Our aim is a strain normal to the plane of 0.60 % for VIr6Re (P-6m2), within 0.10 %, by choosing the biaxial strain in the (10-10) plane. We find the right setting through PET-OMat-S calculations done with UPET. We are restricted here to a fixed set of settings, namely -1.5, -0.75, +0.75 and +1.5 %.

At +1.5 %, the first calculation yields −0.94 %. The result is too low. Physics helps with the next choice here: a crystal that is stretched in a plane usually gets thinner across it. Following this, we move to +0.75 %, which gives −0.50 %. The direction was right, but the target is not yet reached. Going on to −1.5 %, we obtain 1.11 %. A straight line through the last two runs reaches the target at about −0.79 %. The nearest setting available is −0.75 %, which gives 0.56 %. Since this falls within the tolerance, the search ends after four runs.